This entry searches 11 boron-doped crystals that contain oxygen for one whose substitution energy is −0.839 eV to within 0.200 eV. Candidates are calculated one after another with PET-OMat-S+D3(BJ), using UPET.

Values of the distance to the site's neighbours from earlier calculations are available for all candidates and are shown below.

| candidate | crystal structure | defect | mean distance to neighbours (Å) |
|---|---|---|---|
| ZnGeO3 | R-3 | B-doped, cell of 40 atoms | 1.4165 |
| Na2CO3 | C2/m | B-doped, cell of 48 atoms | 1.3730 |
| Li2SiO3 | Cmc2_1 | B-doped, cell of 36 atoms | 1.4918 |
| SiO2 | P4_2/mnm | B-doped, cell of 24 atoms | 1.9290 |
| ZrHfSi2O8 | I-4 | B-doped, cell of 24 atoms | 1.5173 |
| SiCO4 | P2_1 | B-doped, cell of 24 atoms | 1.4805 |
| ZnSi2SnO7 | C2 | B-doped, cell of 33 atoms | 1.4823 |
| Si2GeO6 | C2 | B-doped, cell of 36 atoms | 1.4831 |
| Si2N2O | Cmc2_1 | B-doped, cell of 30 atoms | 1.5595 |
| Mg2ZnCdO4 | Pmm2 | B-doped, cell of 32 atoms | 1.8911 |
| GeO2 | P3_121 | B-doped, cell of 27 atoms | 1.4870 |

Among boron-doped crystals that contain oxygen, a larger distance to the site's neighbours has generally gone together with a higher substitution energy in earlier results, which helps to decide which candidate to try.

The crystal B-doped ZnGeO3 comes first, and its substitution energy turns out to be 0.141 eV. As the result is too high, the search moves to a smaller distance to the site's neighbours and takes B-doped Na2CO3 (1.3730 Å), which comes out at −0.912 eV. With this the result falls inside the tolerance, which identifies the crystal that was looked for.